### Setting the formation energy of Li6VCl8 (Fm-3m) through adjustment of the share of Cl replaced by Br

Using UPET with PET-OMat-S, a series of runs is made to locate the share of Cl replaced by Br at which the formation energy of Li6VCl8 (Fm-3m) matches -1.57 eV/atom to within 0.02 eV/atom. The available runs are restricted to 0, 25, 50, 87.5 and 100 %.

The first run, at 25 %, gives -1.75 eV/atom. That is too low, but which way to go is not yet known from one run. A trial at 50 % gives -1.67 eV/atom.

Fitting a straight line to the last two results puts the target at roughly 81 %. The closest setting that can be used is 87.5 %, and it gives -1.56 eV/atom. The search therefore stops at 87.5 %, where the value of -1.56 eV/atom meets the target of -1.57 eV/atom. In all, three runs were needed.

A summary of the runs, in the order in which they were undertaken, is given in the following table.

| share replaced (%) | formation energy (eV/atom) |
|---|---|
| 25 | -1.75 |
| 50 | -1.67 |
| 87.5 | -1.56 |